For Al3B5N8 (P3m1), I searched for the pressure that gives a lattice parameter a of 2.6152 Å, within 0.0004 Å. The runs used PBE+D3(BJ) in VASP. The settings available to me are 0, 0.5, 1 and 2 GPa, and nothing in between.

Starting at 2 GPa, I got 2.6096 Å. The current value is too low. The relevant fact here is that pressure usually shortens the lattice parameters. Following it, the next setting is 1 GPa. That run gives 2.6142 Å. The change went the right way but fell short. Going on to 0.5 GPa gives 2.6164 Å. No setting meets the tolerance. 0.5 GPa and 1 GPa are neighbours, and the target of 2.6152 Å falls between their results. Both miss it by too much. The nearest is 1 GPa at 2.6142 Å. Interpolating linearly, the target would be reached near 0.77 GPa.